Searching over pressure for a target band gap in GaInAsP (Pmm2)

For GaInAsP (Pmm2) I wanted the pressure at which the band gap reaches 1.457 eV, within 0.008 eV. I searched for it with G0W0@HSE06 calculations in VASP 6.6.1. All structures come from an earlier relaxation with HSE06, and I used them as they were. Runs can be done at 0, 0.5, 1 and 2 GPa and at no other setting.

I started at 2 GPa, which gave 1.530 eV.
The first run, made at the limit of the available settings, produced a value that was too high. All remaining candidates therefore lay on one side of it, and of these I took 1 GPa, which gave 1.454 eV.
This run meets the target. The answer is 1 GPa, with 1.454 eV, found in two runs.